# Tuning the mean nearest-neighbour distance of ZrNb5N6 (R32) through the pressure

To find the pressure at which ZrNb5N6 (R32) attains a mean nearest-neighbour distance of 2.219 Å, within 0.001 Å, we performed a series of PET-OMat-S calculations with UPET. Since runs are possible only at 0, 1.5, 3 and 6 GPa, the answer is restricted to these values.

Starting at 1.5 GPa, we obtain 2.216 Å.

It is known that pressure usually brings the atoms closer together. As the current result was too low, this pointed to 0 GPa as the next setting, and the run there gave 2.219 Å. This is close enough to the target of 2.219 Å to fall within the tolerance, which ended the search.